Calculations with PBEsol in VASP were used to find the biaxial strain in the (0001) plane that brings the in-plane stress of GePb4Te4Se (R3m) to 1.06 GPa within 0.10 GPa. Within this data set, the setting takes the values -1.6, -0.8, +0.8 and +1.6 % only.

At +0.8 %, the first calculation yields 0.53 GPa.

The value obtained so far is too low, and more stretching needs more tensile stress. The search therefore moved to +1.6 %, where the result is 1.03 GPa.

This value lies within the tolerance of the target, and the search stops here.